## Finding the right biaxial strain in the (001) plane for a chosen in-plane stress in Ta2NbWO8 (C2/m)

The goal is an in-plane stress of 6.3 GPa for Ta2NbWO8 (C2/m), give or take 0.7 GPa. The question is what biaxial strain in the (001) plane gets there. We use PBE calculations in Quantum ESPRESSO to find out. Runs were possible at a fixed set of settings only. These were -2.4, -1.2, +1.2 and +2.4 %.

The first run is at +1.2 %. It gives 3.2 GPa. The search tries +2.4 % next and gets 6.2 GPa. The reason for this choice is simple. The value was too low, and more stretching needs more tensile stress. That is within the tolerance, and the search ends.